# Selecting from crystals of space group P6/mmm a crystal with a required density of states near the Fermi level

Which of 11 crystals of space group P6/mmm has a density of states near the Fermi level of 0.49 states/eV per atom, within 0.02 states/eV per atom? To find out, the density of states near the Fermi level was calculated for one candidate after another with r2SCAN+rVV10 in VASP.

Values of the volume per atom from earlier calculations are available for all the candidates and are listed in the table.

| candidate | volume per atom (Å³) |
|---|---|
| SrPd5 | 18.39 |
| NbB2 | 9.32 |
| BaPd5 | 19.09 |
| TaB2 | 9.12 |
| RbLi4La | 36.72 |
| PbSb | 30.02 |
| LaGa2Pt3 | 18.15 |
| CuSn | 18.90 |
| VB2 | 7.76 |
| MoB2 | 8.73 |
| SnSb | 27.74 |

For crystals of space group P6/mmm, earlier results suggest that a larger volume per atom usually goes with a higher density of states near the Fermi level. This trend helped to decide which candidate to try next.

1. The calculation for NbB2, the first candidate, gives 0.32 states/eV per atom.
2. The value is below the target, so the next candidate has a larger volume per atom. This is LaGa2Pt3 (18.15 Å³), which gives 0.32 states/eV per atom.
3. As this is too low, a crystal with a larger volume per atom was needed, and SnSb, at 27.74 Å³, gives 0.48 states/eV per atom.

The result is within the tolerance of the target, which means this is the crystal being looked for. The search took three runs.